The biaxial strain in the (0001) plane is to be found at which CoRu4 (R-3m) has a strain normal to the plane of 1.0 %, within 0.1 %. Calculations are done with PET-OMat-S in UPET. No settings other than -2.4, -1.2, +1.2 and +2.4 % are available for runs.

At −1.2 %, the first result is 0.5 %. So far the result is too low. It is known that a crystal that is stretched in a plane usually gets thinner across it. The next setting was therefore −2.4 %, which gave 1.0 %. With this, the target of 1.0 % is matched within the tolerance. The search ends here.